One of 11 crystals that contain scandium with a band gap of 1.452 eV, within a tolerance of 0.090 eV, is sought. The candidates are calculated in turn with PBE, using Quantum ESPRESSO. Earlier calculations provide the formation energy for every candidate. These values are collected in the following table.

| candidate | structure | formation energy (eV/atom) |
|---|---|---|
| ScGaN2 | P-4m2 | -0.9685 |
| Sc4BN5 | C2/m | -1.1278 |
| Sc2ZrGeO7 | Cmc2_1 | -2.7833 |
| ScNbPb2O6 | Amm2 | -2.2996 |
| LiScS2 | R-3m | -1.7943 |
| ScTaPb2O6 | P4/mmm | -2.3256 |
| ScGaCu2O4 | P2/m | -1.8023 |
| YSc4B2N7 | Cm | -1.2325 |
| Sc2Cu3Ru3C2 | P-4m2 | -0.0828 |
| YSc2In2N5 | I4mm | -0.9266 |
| NaScFe2O4 | P4/mmm | -1.8115 |

The choice is guided by a trend seen in earlier results for crystals that contain scandium: among them, a higher formation energy mostly goes with a smaller band gap.

A value of 2.871 eV results for ScNbPb2O6, the first candidate. Since the value exceeds the target, a candidate with a higher formation energy is chosen, namely Sc4BN5 (-1.1278 eV/atom). The calculation yields 0.198 eV. A straight line through the last two points meets the target at a formation energy of about -1.6775 eV/atom. The candidate nearest to this among those left is LiScS2 (-1.7943 eV/atom), which gives 1.504 eV. Since this value lies within the tolerance, the crystal is identified as the one that was sought, three runs having been made in all.